Runs with PBE in Quantum ESPRESSO 7.5 were carried out on HfC (rock salt) to find the thickness of a film with (001) faces that gives a mean nearest-neighbour distance of 2.213 Å, within 0.003 Å. Calculations can be carried out only at the following settings: 4.6, 7, 9.3 and 11.6 Å.

A first run was made at 7 Å, giving 2.274 Å. As the value is too high and the direction could not yet be judged, a second run was carried out at 11.6 Å. A value of 2.283 Å was obtained. The next run was made on the other side, at 4.6 Å, because the last step had gone the wrong way. It gave 2.213 Å. A value of 2.213 Å, obtained at 4.6 Å, meets the target of 2.213 Å, so no further runs were needed after three runs.